### GeO2 (rutile): finding the share of Ge replaced by In that gives the wanted maximum gap near the Fermi level

This entry records a search over share of Ge replaced by In for GeO2 (rutile). The target is a maximum gap near the Fermi level of 1.16 eV, within 0.01 eV, and each run is a PBEsol calculation in GPAW with local orbitals. The available runs cover 0, 6.25, 12.5 and 25 % and nothing in between.

At 12.5 % the result is 1.25 eV. The result lies above the target. I do not yet know which way to go, so I try 0 %, which gives 1.34 eV.

From a straight line through the last two runs I expect the target near 25.0 %, so I go to 25 %, the closest available. The result is 1.16 eV. This result meets the target within the tolerance, and three runs were enough.